Which of these 9 films with (110) faces comes to an ionisation energy of 4.16 eV within 0.10 eV? Candidates are taken one at a time, with PBEsol calculations in Quantum ESPRESSO. The table below gives the mean nearest-neighbour distance of every candidate, taken from earlier calculations.

```
candidate      crystal structure                     film  mean nearest-neighbour distance (Å)
HgS(110)                       –   12 Å, S at the surface                                 2.49
CsBr(110)              CsCl type                   12.0 Å                                 3.63
KTi2AlO6(110)               Amm2                    4.3 Å                                 1.83
Sc3InN4(110)              P4/mmm                    6.8 Å                                 2.19
Cd2As2O7(110)               C2/m                   10.9 Å                                 1.81
SiO2(110)                 rutile                    8.9 Å                                 1.74
BaTe(110)                      –  10 Å, Ba at the surface                                 3.35
Al2O3(110)                  C2/m                    8.5 Å                                 1.77
ScAlN2(110)               P4/mmm                    8.6 Å                                 2.06
```

As a guide: in earlier results for films with (110) faces, a larger mean nearest-neighbour distance usually came with a lower ionisation energy. The first candidate is Cd2As2O7(110), and its ionisation energy comes out as 7.27 eV. As the result is above the target, the next candidate should have a larger mean nearest-neighbour distance. BaTe(110), at 3.35 Å, comes out at 4.05 eV. The value falls short, so we pick HgS(110), with a smaller mean nearest-neighbour distance of 2.49 Å. Result: 5.51 eV. Search closed without a match. On the results so far and the rule guiding the search, the crystal sought should have a mean nearest-neighbour distance between 2.49 Å and 3.35 Å, but none of the untried candidates falls in that range. The nearest result was that of BaTe(110), at 4.05 eV.